# Adjusting pressure in Ti2NbVO8 (C2/m) until the lattice parameter a matches the target

Question for this entry: at which pressure does the lattice parameter a of Ti2NbVO8 (C2/m) come to 9.276 Å (within 0.005 Å)? I answer it with PBE runs in VASP. For this, I am restricted to runs at 0, 1.5, 3 and 6 GPa.

Run 1 at 0 GPa: 9.376 Å. The current value is too high, and pressure usually shortens the lattice parameters. That points me to 1.5 GPa, which came out at 9.350 Å. The linear estimate from the last two runs is about 5.8 GPa. I used 6 GPa, the closest setting, and got 9.278 Å. That matches 9.276 Å within tolerance. Done.

For the record, these are all the runs in the order they were made.

| pressure (GPa) | a (Å) |
|---|---|
| 0 | 9.376 |
| 1.5 | 9.350 |
| 6 | 9.278 |